Screening crystals of two elements for a specified density

Using vdW-DF-C09 in SIESTA 5.4.2, we calculate the density of 15 crystals of two elements one after the other until one reaches 3.556 g/cm³ within 0.300 g/cm³. Each candidate comes with a known mean atomic mass, listed here.

```
candidate            mean atomic mass (u)
TiO2 (P2_1/c)                       26.62
BP (wurtzite)                       20.89
LaAu (CsCl type)                   167.94
ZnAg (CsCl type)                    86.62
LaAg2 (cubic Laves)                118.22
SnP (rock salt)                     74.84
TaTe4 (P4/mcc)                     138.27
ZnO (wurtzite)                      40.69
MoSi2 (I4/mmm)                      50.71
SrBr2 (rutile)                      82.48
HfNi2 (cubic Laves)                 98.63
BN (wurtzite)                       12.41
ZrRh (CsCl type)                    97.07
LaCu5 (P6/mmm)                      76.11
GaN (wurtzite)                      41.87
```

Earlier calculations on crystals of two elements reveal a trend: the crystals with a higher mean atomic mass mostly show a higher density as well. The search follows this trend. A first calculation, for TaTe4, returns 7.956 g/cm³. We are above the target and move to SnP, whose mean atomic mass of 74.84 u is lower. This gives 5.753 g/cm³. This result is too high, so we turn to a crystal with a lower mean atomic mass: GaN, whose mean atomic mass is 41.87 u. It gives 5.994 g/cm³. Here GaN departs from the expected trend and moves away from the target, so more than the mean atomic mass matters. The search continues. Since the result exceeds the target, the next candidate has a lower mean atomic mass. We take BN (12.41 u) and find 3.450 g/cm³. With this crystal the search reaches its goal. It takes four runs in all.